## Matching a wanted minimum direct gap among films with (11-20) faces

Among 9 films with (11-20) faces, I looked for a minimum direct gap of 2.21 eV to within 0.09 eV, calculating one candidate at a time with HSE06 in VASP. Before choosing, it helps to look at the mean nearest-neighbour distance of the candidates, which earlier calculations have already supplied. The table below gathers them.

| candidate | crystal structure | film | mean nearest-neighbour distance (Å) |
|---|---|---|---|
| AlBN2(11-20) | R3m | 5.7 Å | 1.5424 |
| KZnP(11-20) | P6_3/mmc | 8.1 Å | 2.5669 |
| MgS(11-20) | wurtzite | 6.0 Å | 2.3835 |
| AlCdAsSe(11-20) | R3m | 6.2 Å | 2.4510 |
| GaBN2(11-20) | P3m1 | 7.2 Å | 1.5990 |
| ZnAlAsSe(11-20) | R3m | 8.0 Å | 2.4101 |
| ZnHgS2(11-20) | R3m | 5.9 Å | 2.3378 |
| ScBN2(11-20) | P3m1 | 6.1 Å | 1.6078 |
| ZnAlSbTe(11-20) | R3m | 6.5 Å | 2.6250 |

In earlier results for films with (11-20) faces, a larger mean nearest-neighbour distance is mostly paired with a smaller minimum direct gap. I used that pattern to decide which candidate to try.

I began with ZnAlAsSe(11-20) and got 2.83 eV. Since the value is too high, I chose ZnAlSbTe(11-20), with a mean nearest-neighbour distance of 2.6250 Å, which is larger. The result is 1.30 eV. Fitting a straight line to the last two results suggests a mean nearest-neighbour distance of about 2.4972 Å. The nearest remaining candidate, AlCdAsSe(11-20) with 2.4510 Å, gives 1.81 eV. So the trail goes cold. The rule behind my search, read together with the values already in hand, points to a mean nearest-neighbour distance somewhere from 2.4101 Å to 2.4510 Å. None of the untried crystals has one there. Of everything I computed, AlCdAsSe(11-20) came nearest, with 1.81 eV.